# What thickness of a film with (11-20) faces brings the electron affinity of B2PN (P3m1) to a target value

Which thickness of a film with (11-20) faces brings the electron affinity of B2PN (P3m1) to 3.90 eV, give or take 0.01 eV? The calculations below, done with PBE in Quantum ESPRESSO 7.5, settle it. Keep in mind that calculations could only be done for 4.3, 5.8, 7.2 and 8.7 Å.

Starting at 4.3 Å, the result is 5.22 eV. With the first run at the end of the range already too high, the search could only move one way. Running 5.8 Å gave 4.41 eV. Right direction, not far enough. Going further to 7.2 Å gives 3.90 eV. That matches 3.90 eV within tolerance, so the search is done.